Which of these 11 crystals of space group I-4 that contain tellurium has a band gap of 1.375 eV, within 0.060 eV? We find out by calculating band gap for one candidate after another with PBE in VASP 6.6.1.

Here is the formation energy of each candidate, from earlier calculations:

<table>
<tr><th>candidate</th><th>formation energy (eV/atom)</th></tr>
<tr><td>Al2CdTe4</td><td>-0.467</td></tr>
<tr><td>BaCoSnTe4</td><td>-0.432</td></tr>
<tr><td>ZnHgSiTe4</td><td>-0.190</td></tr>
<tr><td>MgCu2GeTe4</td><td>-0.268</td></tr>
<tr><td>Li2AlGaTe4</td><td>-0.675</td></tr>
<tr><td>MgTiCu2Te4</td><td>-0.398</td></tr>
<tr><td>ZnIn2Te4</td><td>-0.378</td></tr>
<tr><td>MgZnCd2Te4</td><td>-0.558</td></tr>
<tr><td>HfSnTe4</td><td>-0.264</td></tr>
<tr><td>MgCu2PbTe4</td><td>-0.274</td></tr>
<tr><td>GaCuBTe4</td><td>-0.013</td></tr>
</table>

For crystals of space group I-4 that contain tellurium, a higher formation energy has mostly gone with a smaller band gap in earlier results, so that's a useful guide here. Our first calculation is for MgCu2GeTe4, and it gives 0.000 eV. Since the result is below the target, we pick Li2AlGaTe4 with its lower formation energy of -0.675 eV/atom. That gives 1.701 eV. Fitting a straight line through the last two results, we'd want a formation energy of roughly -0.597 eV/atom. MgZnCd2Te4 comes closest among the rest at -0.558 eV/atom. It gives 1.094 eV. If you put the results so far next to the rule that guided the search, the window for formation energy is -0.675 eV/atom to -0.558 eV/atom. That's where the crystal we're after should be. The trouble is that none of the remaining candidates lands there. Our nearest result is for MgZnCd2Te4: 1.094 eV.